**Which of the crystals that contain indium has the bulk modulus we want**

Here is how I searched the 13 crystals that contain indium for one with a bulk modulus of 115 GPa, to within 4 GPa. Each bulk modulus was calculated separately with MACE-MPA-0 in MACE. The following table gives the formation energy of all the candidates, as found in earlier calculations.

| candidate | formation energy (eV/atom) |
|---|---|
| Al2Ga2InP5 (Cm) | -0.46 |
| Ga3InSb4 (P3m1) | -0.14 |
| Mg2In2HgBi (Pm) | -0.07 |
| AlInBAs3 (P3m1) | 0.05 |
| In4As3P (P-43m) | -0.24 |
| Ga3InB4O12 (R32) | -2.24 |
| Sc2Hf2InN5 (R-3m) | -1.52 |
| ScZr3GaIn (P3m1) | -0.33 |
| AlIn2Sb2P (P3m1) | -0.16 |
| MgZnGa2In2O8 (Pm) | -1.98 |
| ScInFeS4 (Imma) | -0.90 |
| GaIn6P7 (R3m) | -0.24 |
| ScAlIn2O6 (Cm) | -2.47 |

Earlier results for crystals that contain indium show that those with a higher formation energy mostly have a lower bulk modulus, and I used this to guide the choice.

1. To begin with I took In4As3P, which gave 57 GPa.
2. To bring the value up, the next candidate needed a lower formation energy, so I took Sc2Hf2InN5 (-1.52 eV/atom), which gave 141 GPa.
3. The last two results, joined by a straight line, point to a formation energy of about -1.12 eV/atom. Among the remaining crystals ScInFeS4 is closest, with -0.90 eV/atom, and it gave 77 GPa.

We have now finished three runs without finding a suitable crystal. Taken together, the search rule and the results suggest a formation energy somewhere between -1.52 eV/atom and -0.90 eV/atom, with 115 GPa as the value we were after, but there is no candidate left to try in that range. For reference, the closest value came from Sc2Hf2InN5, which gave 141 GPa.